Suppose a band gap of 1.884 eV is required, within 0.300 eV. Which of 14 crystals of space group P2_1/c provides it? We calculate candidates one at a time, using the unnamed code with HSE06. Before these calculations, all structures were relaxed with a different method, PBEsol. The table gives the known mean atomic mass of the candidates.

| candidate | mean atomic mass (u) |
|---|---|
| ZrHfO4 | 55.6 |
| HfVSe4 | 90.9 |
| FeSbTe | 101.7 |
| LiNbO3 | 29.6 |
| GeO2 | 34.9 |
| ZrSiO4 | 30.6 |
| CO2 | 14.7 |
| SiO2 | 20.0 |
| SnO2 | 50.2 |
| GeTe2O6 | 47.1 |
| RbSeCF3 | 38.9 |
| RbCOF3 | 28.4 |
| LiTaO3 | 47.2 |
| RuAsS | 69.4 |

Here we rely on earlier results for crystals of space group P2_1/c, in which a higher mean atomic mass mostly goes together with a smaller band gap.

1. To start, we take ZrSiO4, which gives 4.282 eV.
2. Too high, then. Next is ZrHfO4, whose mean atomic mass of 55.6 u is higher, and it yields 5.414 eV.
3. Contrary to expectation, ZrHfO4 takes us further from the target, a sign that mean atomic mass is not all that counts. We continue searching. To bring the result down, the search picks a crystal with a higher mean atomic mass: HfVSe4 (90.9 u). It gives 0.000 eV.
4. Next, a linear estimate gives a mean atomic mass of about 78.6 u, and RuAsS, with 69.4 u, is the closest candidate left. It gives 1.680 eV.

Here we have found the crystal in question, and no further run is needed.